For SrGe2PbO6 (Fm-3m), we look for the strain along [111] under uniaxial stress that brings the mean nearest-neighbour distance to 2.0744 Å, to within 0.0007 Å, using r2SCAN calculations in VASP. For this, the options are -1.5, -0.75, 0, +0.75 and +1.5 %, with nothing outside that list.

The search opens with a run at 0 %. The result is 2.0724 Å. The current value is too low. It is known that stretching a crystal usually moves its atoms apart, so +0.75 % is the sensible next setting. It gives 2.0742 Å. Close enough to 2.0744 Å, so no further runs are needed.